Which of 9 crystals of space group P3m1 that contain arsenic reaches a minimum optical phonon frequency of 72.40 cm⁻¹, within 2.00 cm⁻¹? We compute candidates one by one using PBE in GPAW. The volumes per atom of the candidates come from earlier calculations and are listed below.

| candidate | volume per atom (Å³) |
|---|---|
| LiCrAsBr | 19.53 |
| GaInAs2 | 26.72 |
| LiCrAsCl | 18.07 |
| AlBSbAs | 21.06 |
| LiCrAsI | 21.84 |
| AlInBAs3 | 22.16 |
| HgSiAsN | 19.38 |
| Ga3SbAs2 | 25.97 |
| Al3SbAs2 | 25.68 |

Among crystals of space group P3m1 that contain arsenic, a larger volume per atom mostly goes with a lower minimum optical phonon frequency, according to earlier results. The search uses this to pick candidates. Starting candidate LiCrAsCl. Result: 100.50 cm⁻¹. Since the value is too high, we try AlInBAs3, which has a larger volume per atom (22.16 Å³). Result: 46.29 cm⁻¹. We fit a straight line to the last two results and find a volume per atom of about 20.19 Å³. Among the rest, LiCrAsBr (19.53 Å³) is nearest. It gives 83.83 cm⁻¹. From the last two results, a straight line places the target at a volume per atom of about 20.33 Å³. AlBSbAs, with 21.06 Å³, lies closest and yields 71.46 cm⁻¹. This crystal fits 72.40 cm⁻¹, so the search closes after four runs.